**Which of the crystals that contain tellurium has the wanted volume per atom**

Which of 15 crystals that contain tellurium has a volume per atom of 12.88 Å³, within 0.90 Å³? We calculate the volume per atom for one candidate at a time with PBEsol in the unnamed plane-wave code. As a guide, here is the known mean atomic mass of every candidate.

| candidate | structure | mean atomic mass (u) |
|---|---|---|
| Pb2Bi2Te5 | Cm | 163.4 |
| GeSn4Te5 | I4 | 118.5 |
| SnPbTe2 | Pmm2 | 145.3 |
| YbTe | rock salt | 150.3 |
| Mg2Zn5Te6S | R3m | 83.8 |
| LiAlTe2 | I-42d | 72.3 |
| GaTe | rock salt | 98.7 |
| TlAgHg2Te4 | I-42m | 153.0 |
| Sr2FeTeO6 | I4/m | 45.5 |
| ZnBeCdTe3 | Cc | 94.9 |
| CuPb2TeO6 | I4/m | 70.2 |
| Mg5Te4S | I-4m2 | 66.4 |
| Ga2Te3 | Imm2 | 104.4 |
| Hg2TeS | Pmmn | 140.2 |
| Mg4Hg2Te3Se3 | P3m1 | 93.2 |

A guide for crystals that contain tellurium: when the mean atomic mass is higher, the volume per atom is mostly larger. Earlier results show this. We start with Ga2Te3, which gives 30.63 Å³. This lies above the target. We move to a lower mean atomic mass and pick Sr2FeTeO6 (45.5 u). It gives 12.66 Å³. That matches the target of 12.88 Å³. The search ends here.